### Identifying, among crystals that contain bismuth, a crystal with the required elastic constant C12

To identify, among 10 crystals that contain bismuth, a crystal with an elastic constant C12 of 115 GPa to within 4 GPa, PET-OMat-S calculations in UPET are carried out for one candidate after another.

From earlier work, the mean nearest-neighbour distance is available for each of the candidates, and is collected in the following table.

```
candidate	mean nearest-neighbour distance (Å)
Zn6GaBi (R-3m)	2.71
LaAl2BiO6 (R3)	2.02
CsBi2 (cubic Laves)	3.68
TiBiO3 (cubic perovskite)	2.15
InAuBi (half-Heusler)	2.99
Al3Bi2As (P3m1)	2.63
HfCoBi (half-Heusler)	2.68
BiVO4 (P-4m2)	2.19
AgGe2BiP4 (I-4)	2.44
Ag2AuBi (F-43m)	3.02
```

In earlier results for crystals that contain bismuth, the mean nearest-neighbour distances and elastic constants C12 have mostly moved in opposite directions, a larger mean nearest-neighbour distance usually meaning a lower elastic constant C12. The selection follows this pattern.

The first candidate is Zn6GaBi, whose elastic constant C12 comes out at 45 GPa.

Being too low, the result points towards a smaller mean nearest-neighbour distance. The choice falls on LaAl2BiO6 (2.02 Å), which gives 113 GPa.

This is the crystal that was sought, and the search ends after two runs.